**Tuning the in-plane stress of TiO2 (Fd-3m) by biaxial strain in the (001) plane**

The question addressed here is what biaxial strain in the (001) plane gives TiO2 (Fd-3m) an in-plane stress of -0.69 GPa, allowing a deviation of 0.07 GPa. It is answered by calculations with Buckingham in LAMMPS. The available settings are limited to -2.4, -1.2, +1.2 and +2.4 %.

Starting at +1.2 %, the calculation returns 0.34 GPa. So far the value is too high. It is known that more stretching needs more tensile stress. The search therefore continues with -1.2 %, and the result is -0.35 GPa. According to a straight line through the last two values, the target should be met at roughly -2.4 %. The run at -2.4 %, the nearest setting available, gives -0.71 GPa. This agrees with the target of -0.69 GPa within the tolerance, and the search ends after three runs.